SnTeSe (P6_3mc): pressure required for a target density

Calculations with vdW-DF-C09 in SIESTA 5.4.2 determine at which pressure the density of SnTeSe (P6_3mc) reaches 6.36 g/cm³ within 0.01 g/cm³. The accessible settings are limited to 0, 0.5, 1 and 1.5 GPa.

The first run, at 1.5 GPa, gives 6.54 g/cm³. The current value is too high, and pressure raises the density. Accordingly, 1 GPa is tried next and yields 6.48 g/cm³. A linear estimate from the last two runs puts the target at about 0.00 GPa. The nearest setting available is 0 GPa, which gives 6.36 g/cm³. This is within tolerance of the target, and the search ends.